## LiScS2 (R-3m): finding the biaxial strain in the (0001) plane that gives a chosen minimum optical phonon frequency

For LiScS2 (R-3m), the minimum optical phonon frequency depends on the biaxial strain in the (0001) plane. Runs with PET-OMAD-S+D3(BJ) in UPET are used to find where it equals 220.38 cm⁻¹, within 0.50 cm⁻¹. The available runs are limited to -3, -2, -1 and 0 %.

The first run, at 0 %, gives 213.20 cm⁻¹. The opening run sat at one end of the range of settings. Its value is too low. This leaves only the settings on one side. The search continues with -2 %, which yields 220.61 cm⁻¹. This lies within the tolerance. The search ends here. The exact target of 220.38 cm⁻¹ would lie at roughly -1.94 %, by interpolation between the runs.